In this example, the question is at which strain along [111] under uniaxial stress the density of Cs2SnI6 (Fm-3m) reaches 4.310 g/cm³, within 0.004 g/cm³. To answer it, we run calculations with PET-OMat-S in UPET. Before you choose, check which settings are available. The calculations exist only for -2, -1, 0, +1 and +2 %.

Starting at -1 %, the result is 4.351 g/cm³. So far the value is too high. Since stretching a crystal usually lowers its density, the next setting should lie on the side this points to, so we try 0 %. It gives 4.337 g/cm³.

From the last two runs, a linear estimate puts the target at roughly +1.9 %. We take +2 %, the nearest available setting, and obtain 4.283 g/cm³. Using a straight line through the two latest results, the estimate is about +1.0 %. The closest setting we can use is +1 %, and it yields 4.311 g/cm³. This result is close enough to the target of 4.310 g/cm³, and the search stops here after four runs.

All of the runs discussed so far are collected in the following table, from first to last.

| strain (%) | density (g/cm³) |
|---|---|
| -1 | 4.351 |
| 0 | 4.337 |
| 2 | 4.283 |
| 1 | 4.311 |